This section describes a search for the biaxial strain in the (001) plane that brings the volume per atom of MnFeNi6 (P4/mmm) to 11.19 Å³, within a tolerance of 0.01 Å³. All runs used MEAM in LAMMPS. Runs could be performed only at -0.75, 0, +0.75 and +1.5 %.

A first run at +1.5 % gives 11.42 Å³.

At this point the value is too high. It is known that stretching a crystal usually gives it more volume. Following this, we chose 0 %, which gives 11.26 Å³.

Fitting a straight line to the last two points gives an estimate of about -0.66 %. The next run is at the nearest available setting, -0.75 %, and gives 11.19 Å³.

This is within the tolerance of the target, and the search ends here.